### Target minimum optical phonon frequency among crystals that contain lithium

The aim is to find, among 11 crystals that contain lithium, a crystal whose minimum optical phonon frequency is 464.02 cm⁻¹ within 10.00 cm⁻¹. Each candidate is calculated in turn with PBE+D3 in SIESTA 5.4.2.

Earlier calculations provide the volume per atom for every candidate. The following table collects these values.

| candidate | structure | volume per atom (Å³) |
|---|---|---|
| LiSbSe2 | P4/nmm | 24.2 |
| LiZnN | half-Heusler | 9.6 |
| Li2O | antifluorite | 8.1 |
| Li2Ag2TeSe | P4mm | 20.0 |
| Li4PH | I4_1/a | 13.6 |
| LiAuO | I4/mmm | 13.3 |
| LiBiO3 | R-3 | 12.8 |
| LiInO2 | I4_1/amd | 11.2 |
| Li4AsH | I4_1/a | 14.4 |
| LiAgCl2 | R-3m | 19.2 |
| LiAgO | I4/mmm | 13.3 |

Earlier results for crystals that contain lithium show that those with a larger volume per atom mostly have a lower minimum optical phonon frequency. This guides the choice among the candidates.

The first calculation, for LiBiO3, gives 88.87 cm⁻¹. The result is below the target. A smaller volume per atom is chosen next: Li2O, with 8.1 Å³, which gives 466.30 cm⁻¹. At 466.30 cm⁻¹, Li2O meets the target of 464.02 cm⁻¹, after two runs.